**LiInO (P4/mmm): mean nearest-neighbour distance as controlled by pressure**

Using PBEsol in VASP, the pressure was adjusted from run to run to bring the mean nearest-neighbour distance of LiInO (P4/mmm) to 2.13 Å, within 0.01 Å. The available settings are limited to 0, 2.5, 5, 7.5 and 10 GPa.

Run 1 is at 7.5 GPa and gives 2.09 Å.

It is known that pressure usually brings the atoms closer together. As the value at this point was too low, 5 GPa was chosen next and returned 2.11 Å.

The last two runs, joined by a straight line, point to about 2.5 GPa. Taking the nearest available setting, 2.5 GPa, gives 2.13 Å.

This meets the target within the tolerance, and the search finished after three runs.